This example shows how to search 14 crystals that contain indium for a formation energy of -1.997 eV/atom, to within 0.100 eV/atom, by calculating the formation energy of one candidate at a time with PBE in Quantum ESPRESSO 7.5.

Before we begin, it helps to look at the volume per atom of each candidate, known from earlier calculations.

```
candidate       structure  volume per atom (Å³)
LiInCdNi            F-43m                 16.26
AlIn2BO6              R32                 11.68
In2TeS               R-3m                 26.83
In2CO               Fd-3m                 13.95
Sc4In2BN7            Imm2                 11.54
Cs2InTlF6           Fm-3m                 22.28
ScGa2InN4           P-42m                 13.45
Y2In3BAs6              Cm                 26.84
Al4In              I4/mmm                 18.68
Sc2AlGa3In2O12         R3                 11.00
NaInW2O8              I-4                 12.46
In4SbP3              Amm2                 28.84
InSi             wurtzite                 27.61
AlInO3                 Cm                 11.74
```

Among crystals that contain indium, a larger volume per atom has mostly gone with a higher formation energy in earlier results, and this helps us decide what to try next.

The first candidate is Al4In. Its formation energy comes out as 0.090 eV/atom.

Since the value is too high, we look for a smaller volume per atom. Sc2AlGa3In2O12 has 11.00 Å³, and its result is -2.273 eV/atom.

A straight line through the last two results puts the target at a volume per atom of about 11.90 Å³. Of the crystals left, AlInO3 comes nearest, with 11.74 Å³, and it gives -2.104 eV/atom.

Since the value is too low, we look for a larger volume per atom. NaInW2O8 has 12.46 Å³, and its result is -1.970 eV/atom.

This lies within the tolerance, so we have found our crystal after four runs.